## Pressure as a means of setting the Young's modulus of Pb (fcc)

The question addressed here is what pressure gives Pb (fcc) a Young's modulus of 37.5 GPa, allowing a deviation of 0.5 GPa. It is answered by calculations with PBEsol in VASP. Only the following settings can be computed: 0, 1, 2 and 4 GPa.

The search begins at 0 GPa, where the result is 34.1 GPa. The value from the first run, taken at an end of the range, was too low. Since the search cannot go further in that direction, it proceeds to 2 GPa, where the value is 39.0 GPa. According to a straight line through the last two values, the target should be met at roughly 1.4 GPa. The run at 1 GPa, the nearest setting available, gives 36.6 GPa. The search ends without a setting that satisfies the tolerance. The target, 37.5 GPa, falls between the results for the adjacent settings 1 GPa and 2 GPa. Of these, 1 GPa comes closest, giving 36.6 GPa. Interpolating linearly, the target would be reached at approximately 1.4 GPa.